# Finding the strain along [0001] under uniaxial stress at which AlIn4P5 (R3m) reaches a target band gap

Calculations with r2SCAN+rVV10 in VASP are used to find the strain along [0001] under uniaxial stress at which the band gap of AlIn4P5 (R3m) equals 1.49 eV to within 0.01 eV. Relaxed structures were taken from a prior step with PBEsol. Only the settings -2, -1, 0 and +2 % were available for the runs.

The first run, at 0 %, gives 1.43 eV. This is too low, and a single run does not show which way to go, so a second run is made at -2 %. It gives 1.53 eV. The last two runs, joined by a straight line, place the target at about -1.2 %. At -1 %, the nearest setting to that, the result is 1.49 eV. This is within the tolerance, so the search ends here.

In the table below, the runs described above appear in the order in which they were carried out.

| strain (%) | band gap (eV) |
|---|---|
| 0 | 1.43 |
| -2 | 1.53 |
| -1 | 1.49 |